Using MACE-MPA-0 in MACE, the elastic constant C11 is calculated for one candidate after another, in order to find which of 13 crystals of space group Pm-3m reaches 97 GPa within 10 GPa.

The values of mean nearest-neighbour distance from earlier calculations are collected in the following table.

| candidate | mean nearest-neighbour distance (Å) |
|---|---|
| Fe3NiN | 2.029 |
| TiNb3N4 | 2.201 |
| Ba3GeSe4 | 3.245 |
| Sc3BBi | 2.533 |
| Sc3InC | 2.458 |
| Sc3GaN | 2.372 |
| Mg3CuO4 | 2.125 |
| GdB6 | 1.838 |
| Zn8Ag7Au | 2.751 |
| Nb15Ga | 2.852 |
| Sc3InN | 2.423 |
| Mg3CdO4 | 2.221 |
| Sc3AlN | 2.387 |

The choice is guided by earlier results for crystals of space group Pm-3m: where the mean nearest-neighbour distance is larger, the elastic constant C11 mostly takes a smaller value.

The search begins with Sc3AlN. Its elastic constant C11 is calculated to be 190 GPa.

The value is too high. Taking Sc3BBi next, whose mean nearest-neighbour distance is 2.533 Å and thus larger, gives 136 GPa.

The last two results, joined by a straight line, point to a mean nearest-neighbour distance of about 2.638 Å. The nearest candidate left is Zn8Ag7Au (2.751 Å), which gives 95 GPa.

This crystal therefore satisfies the condition, and the search ends after three runs.